Sought: the share of Si replaced by Sn at which the volume per atom of Si3N4 (P6_3/m) reaches 14.397 Å³, within 0.300 Å³. This is answered by calculations with PBEsol in VASP 6.6.1. Only the settings 0, 16.7, 66.7, 83.3 and 100 % can be used for runs.

A first run at 0 % gives 10.476 Å³. An extreme setting was used first and produced a result below the target. Only one side of the range is left to search. 66.7 % gave 14.401 Å³. This result lies within the tolerance, so no further runs are needed. Total: two runs. Interpolation between runs puts exactly 14.397 Å³ at about 66.6 %.